Search among crystals that contain magnesium for a target effective hole mass

This search runs through 11 crystals that contain magnesium one at a time, calculating the effective hole mass with PBEsol in VASP, until one gives 0.483 mₑ within 0.020 mₑ.

Previous calculations provide the following minimum direct gap for the candidates.

```
candidate	structure	minimum direct gap (eV)
Mg4Zn4Se3S5	R3m	1.75
Mg3SeS2	R3	2.98
MgGeN2	I-42d	2.60
MgAlInO4	Imma	2.63
Mg3CdS4	Amm2	2.47
MgZn2Se3	I-4m2	1.57
MgZnSe2	Pmn2_1	1.81
Mg3PbSe2S2	Cmmm	2.04
Mg4SnSe3S2	R-3m	1.63
Mg4Ta2Se9	P-3c1	0.44
Mg2SiSnP4	I-4	1.57
```

The choice of the next candidate follows a trend from earlier results for crystals that contain magnesium: where the minimum direct gap is larger, the effective hole mass is mostly larger as well.

The first candidate is Mg2SiSnP4. Its effective hole mass comes out as 0.387 mₑ.

Below target, so the next candidate is MgZnSe2, with a larger minimum direct gap of 1.81 eV. It gives 0.366 mₑ.

Contrary to the rule of thumb, MgZnSe2 lies further from the target. Factors other than the minimum direct gap play a part. The search goes on. Since the value is below the target, the search moves to a larger minimum direct gap. Mg3PbSe2S2, at 2.04 eV, yields 0.490 mₑ.

This matches 0.483 mₑ within the tolerance. The search ends here.